Target: a lattice parameter b of 3.6738 Å for TiSi (Pnma), within 0.0010 Å. To get there, the share of Si replaced by Ge is changed and each run is calculated in VASP with PBE. The available settings are 0, 6.25, 12.5 and 25 %, and no others can be run.

Beginning with 6.25 %, the value comes out at 3.6524 Å.

The value is below the target. To learn the direction, 25 % is tried next and gives 3.6737 Å. Done after two runs. The setting 25 % gives 3.6737 Å.